A crystal is sought among 12 films that contain gallium whose electron affinity lies within 0.05 eV of 5.01 eV. The candidates are calculated in turn with TPSS, run in VASP 6.6.1. Structural relaxation preceded the calculations and was done with PBEsol.

Earlier calculations have already determined the band gap of each candidate. These values are listed here.

| candidate | crystal structure | film | band gap (eV) |
|---|---|---|---|
| Ga2InN3(100) | Cmc2_1 | 9.9 Å | 1.3 |
| Al2GaAs3(100) | I-4m2 | 6.0 Å | 0.3 |
| Ga3InSbAs3(010) | Cm | 10.4 Å | 0.7 |
| GaAlP2(11-20) | P3m1 | 3.8 Å | 2.2 |
| Ga3AlAs4(11-20) | P3m1 | 10.0 Å | 1.3 |
| InGaZnO4(11-20) | R3m | 6.6 Å | 1.8 |
| ScAlGaN3(110) | I4mm | 8.6 Å | 1.7 |
| AlGa2SbP2(11-20) | – | 8 Å, Sb at the surface | 0.9 |
| AlGa2In2P5(010) | Imm2 | 6.0 Å | 0.3 |
| Al3Ga2As3P2(100) | Imm2 | 5.9 Å | 0.2 |
| Al2Ga4BiSbP4(11-20) | – | 8 Å, Bi at the surface | 0.9 |
| AlGaO3(11-20) | R3m | 10.8 Å | 2.5 |

For films that contain gallium, earlier results suggest that a larger band gap usually comes with a smaller electron affinity, so the choice follows that trend. The calculation for AlGa2SbP2(11-20), the first candidate, gives an electron affinity of 4.09 eV. A candidate with a smaller band gap should bring the value up. The next one is Al2GaAs3(100), whose band gap is 0.3 eV, and it gives 4.98 eV. Since this value is within the tolerance of the target, the crystal is the one sought, found after two runs.